For 13 crystals that contain germanium, the task is to find one whose shear modulus equals 33.4 GPa within 3.0 GPa, by calculating the shear modulus of single candidates in UPET 0.3.1 with PET-MAD-S 1.6. The following values of volume per atom were taken from earlier calculations on the candidates.

\begin{tabular}{lrr}
\hline
candidate & structure & volume per atom (Å³) \\
\hline
SrGeO3 & cubic perovskite & 11.0 \\
Ti3NbSi2Ge2 & Pm & 15.7 \\
CsGeI2Br & Pmmm & 39.3 \\
CaGa2GeTe & P6\_3mc & 26.2 \\
GeBiTe2 & P2/m & 30.7 \\
ZnCu2GeS4 & Aem2 & 18.6 \\
Ge3Sn5C2 & Cm & 22.7 \\
Ti2Pt2SiGe & R3m & 17.2 \\
TaSi4Ge4C & R3m & 19.3 \\
HfPtGe & half-Heusler & 19.1 \\
ZrHfGe2S8 & P422 & 19.3 \\
ZrHfTi2Si2Ge2 & Pm & 16.7 \\
Ge2SnN4 & P2\_1/m & 13.7 \\
\hline
\end{tabular}

In earlier results for crystals that contain germanium, the volume per atom and the shear modulus mostly move in opposite directions: a larger volume per atom goes with a lower shear modulus. This trend is used in selecting the next candidate. The search begins with ZrHfTi2Si2Ge2, giving 79.7 GPa. Since the value was above the target, CaGa2GeTe was tried next, with a larger volume per atom of 26.2 Å³. The result was 28.7 GPa. A straight line through the last two results put the target at a volume per atom of about 25.3 Å³. Of the remaining candidates, Ge3Sn5C2 came nearest (22.7 Å³) and gave 29.9 GPa. Being below the target, the result points to a smaller volume per atom. For TaSi4Ge4C (volume per atom 19.3 Å³), the calculation gave 33.7 GPa. This is within the tolerance of the target, so this crystal is the one sought, and the search was ended after four runs.